One candidate at a time, the density of 11 crystals of space group C222 is calculated with r2SCAN in the unnamed code until one comes to 5.55 g/cm³, within 0.10 g/cm³. The mean atomic mass of each candidate is already known and is listed below.

```
candidate,mean atomic mass (u)
TiMo2Si6,45
Ti2VGe6,65
TaNb2Ge6,89
W2MoSi6,70
AlIn3Au2Sb6,125
CuAuSn8,121
TiSi2O6,22
PdPtSn8,125
V2Zn5Al,57
Sn9Pb3O16,69
Ti2NbSi4Ge2,50
```

Among crystals of space group C222, a higher mean atomic mass mostly goes with a higher density, according to earlier results. The search uses this. The first candidate is CuAuSn8, with a calculated density of 8.16 g/cm³. To bring the value down, W2MoSi6 is taken next, with a lower mean atomic mass of 70 u. It gives 8.75 g/cm³. Contrary to the rule of thumb, W2MoSi6 is further from the target than the previous candidate. The mean atomic mass is not the only factor. Since the value is above the target, a candidate with a lower mean atomic mass follows: TiSi2O6, at 22 u. Result: 2.37 g/cm³. A linear estimate from the last two results gives a mean atomic mass of about 46 u. The closest remaining candidate is TiMo2Si6 (45 u), which yields 5.58 g/cm³. This crystal meets the criterion, so no further candidates are checked.